## Finding a target maximum atomic spin moment for FeNi (P4/mmm) by varying the pressure

We want to find the pressure at which FeNi (P4/mmm) has a maximum atomic spin moment of 2.444 μB, allowing 0.004 μB either way. Each run is a calculation with LDA in Quantum ESPRESSO 7.5. Before these calculations, the crystal structures had been relaxed with a different method, PBEsol. Runs are available at 0, 2, 4 and 8 GPa and at no other settings.

To begin, we try 8 GPa. The result is 2.402 μB. The value from the first run, made at the end of the range, is too low. The remaining settings all lie on one side, so 2 GPa comes next. It yields 2.469 μB.

From a linear estimate through the last two runs we get about 4.2 GPa, so we run at the nearest available setting, 4 GPa. It gives 2.445 μB. This is within the tolerance of the target, so the search ends here after three runs.